**Selection of a crystal with a target band gap from crystals of space group Imm2**

A band gap of 3.3 eV, within 0.2 eV, was sought among 10 crystals of space group Imm2 by calculating one candidate at a time with PBEsol in VASP.

The candidates are listed below together with their known mean atomic mass.

\begin{tabular}{lr}
\hline
candidate & mean atomic mass (u) \\
\hline
BP & 20.9 \\
MoBi & 152.5 \\
InP & 72.9 \\
Sr2Sb3P & 95.2 \\
NbAs & 83.9 \\
AlAs & 51.0 \\
RbBr & 82.7 \\
NaH & 12.0 \\
GaSb & 95.7 \\
TaTe & 154.3 \\
\hline
\end{tabular}

For crystals of space group Imm2, earlier results indicate that the band gap is mostly smaller where the mean atomic mass is higher. This was taken into account when the candidates were chosen. The first candidate is Sr2Sb3P, whose band gap was calculated as 0.0 eV. As the value fell short of the target, BP, whose mean atomic mass is lower at 20.9 u, was calculated next and gave 0.7 eV. Too low a result led to the choice of a crystal with a lower mean atomic mass, namely NaH (12.0 u), which yielded 3.8 eV. The search for a crystal with a target of 3.3 eV ended without success. It was inferred from the results and from the guiding rule that the mean atomic mass of such a crystal should lie between 12.0 u and 20.9 u. No untried candidate was available in this range, and the closest result recorded was NaH's, at 3.8 eV.